The aim is a crystal with a minimum direct gap of 2.14 eV, within 0.10 eV, chosen from 10 crystals that contain zinc. Candidates are calculated one by one with r2SCAN in VASP. For each candidate the mean nearest-neighbour distance is already available from earlier calculations. I list them here.

| candidate | structure | mean nearest-neighbour distance (Å) |
|---|---|---|
| Zn2CdTe3 | Cmc2_1 | 2.68 |
| Zn4SiSnO8 | I-4 | 1.84 |
| Zn6Te5O | P31m | 2.36 |
| TiZnO3 | I4/mcm | 1.98 |
| Zn2SeS | P-4m2 | 2.37 |
| ZnPbS2 | P3m1 | 2.46 |
| MgZnGe2O6 | Cm | 1.83 |
| ZnIn4As4S | R3m | 2.55 |
| MgZnSi2O6 | C2/c | 1.70 |
| MgZn2CdSi2O8 | C2 | 1.74 |

For crystals that contain zinc, I know from earlier results that the minimum direct gap mostly falls as the mean nearest-neighbour distance rises. Where I need a smaller minimum direct gap, I pick a candidate whose mean nearest-neighbour distance is larger.

I start with ZnIn4As4S, whose minimum direct gap comes out at 0.20 eV. Since the value lies below the target, I choose a crystal with a smaller mean nearest-neighbour distance. This is TiZnO3 (1.98 Å), which gives 2.09 eV. The result lies within the tolerance of the target, which makes this the crystal I wanted.